Re (hcp): search over share of Re replaced by Os for a target longitudinal speed of sound

Task: find the share of Re replaced by Os at which the longitudinal speed of sound of Re (hcp) reached 4.941 km/s, within 0.020 km/s. Calculations were run with PET-OMAD-S in UPET. We could run the calculations at 0, 12.5, 50, 87.5 and 100 %, and at no other settings.

The first run, at 50 %, gave 5.277 km/s.
Since the value was too high and one run gave no direction, the next run was placed at 12.5 %. Result: 4.943 km/s.
Target reached at 12.5 % with 4.943 km/s, after two runs.